## Searching crystals of space group C2/c that contain carbon for a chosen formation energy

The question was which of 9 crystals of space group C2/c that contain carbon had a formation energy of −0.6622 eV/atom, within 0.0600 eV/atom. We calculated the formation energy one candidate at a time, with r2SCAN in VASP. From earlier calculations we already had the volume per atom of each candidate, listed below.

\begin{tabular}{lr}
\hline
candidate & volume per atom (Å³) \\
\hline
CaC2 & 16.156 \\
Ta3WC4 & 10.971 \\
ZrTa2C3 & 11.697 \\
Ta2VC3 & 10.543 \\
SrTe2C2N2 & 24.108 \\
Hf4CN3 & 11.729 \\
SrSe2C2N2 & 20.879 \\
SrC2S2N2 & 19.193 \\
Ti3CN2 & 9.730 \\
\hline
\end{tabular}

For crystals of space group C2/c that contain carbon, earlier results suggested that when the volume per atom was larger, the formation energy was mostly higher too. That steered the choice.

Our first calculation was for ZrTa2C3 and gave a formation energy of −0.8657 eV/atom.

With the result below the target, we chose Hf4CN3, which had a larger volume per atom at 11.729 Å³, and got −1.8377 eV/atom.

This time the rule of thumb failed. Hf4CN3 took us further from the target, so the volume per atom was not all that counted. We kept going. To bring the value up, the next pick had a larger volume per atom. It was SrSe2C2N2, whose volume per atom was 20.879 Å³, and the result was −0.4671 eV/atom.

A straight line through the last two results put the target at a volume per atom of about 19.577 Å³. Of the crystals left, SrC2S2N2 came nearest, with 19.193 Å³, and it gave −0.6259 eV/atom.

This was the crystal we wanted, so we stopped there.